Which biaxial strain in the (0001) plane brings the volume per atom of ZrWC2 (P-6m2) to 11.69 Å³, within 0.05 Å³? Calculations with rev-vdW-DF2 in CP2K 2026.2 can answer this. Runs are possible at -1.2, 0, +1.2 and +2.4 % and at no other settings.

At +2.4 %, the calculation gives 12.25 Å³. At this point the result is too high. It is known that stretching a crystal usually gives it more volume, so the search moves to 0 %. This gives 11.77 Å³.

The direction was correct but the step too short, so I went on to −1.2 %, which gave 11.54 Å³. Between −1.2 % and 0 %, two adjacent settings, the result passes the target of 11.69 Å³, but neither lies within the tolerance. The search therefore concludes without a match. The nearest result is that of 0 %, at 11.77 Å³, and a straight line between the two results suggests the target would be reached at approximately −0.4 %.